**Finding the pressure at which GeSiC2 (P3m1) reaches a target mean nearest-neighbour distance**

The question here is the pressure at which the mean nearest-neighbour distance of GeSiC2 (P3m1) comes to 1.9111 Å, within 0.0010 Å. It is answered by calculations with PBEsol in VASP. Calculations can be done at 0, 2, 4 and 8 GPa and at no other setting.

The first value, obtained at 0 GPa, is 1.9164 Å. It is known that pressure usually brings the atoms closer together. With the current value too high, the search continues at 4 GPa, which yields 1.9048 Å. The last two runs, joined by a straight line, point to about 1.8 GPa. At 2 GPa, the nearest setting available, the result is 1.9105 Å. This agrees with 1.9111 Å to within the tolerance, and the search is complete.

The runs discussed so far appear in the table below, in chronological order.

```
pressure (GPa),mean nearest-neighbour distance (Å)
0,1.9164
4,1.9048
2,1.9105
```